The task is to find the biaxial strain in the (10-10) plane at which MgZn2O3 (P6_3mc) has a band gap of 1.15 eV, to within 0.01 eV. I use PBE in VASP 6.6.1 for the runs. Runs are possible at 0, +1, +2 and +3 %, and at no settings outside this list.

At 0 %, the first calculation yields 1.32 eV.

Because the first run, at the end of the range, gave a value that was too high, I could only move in one direction. I chose +1 % and obtained 1.26 eV.

A linear estimate from the last two runs puts the target near +2.8 %, so I run at +3 %, the closest setting available. It gives 1.15 eV.

This result is close enough to the target of 1.15 eV, and I end the search after three runs.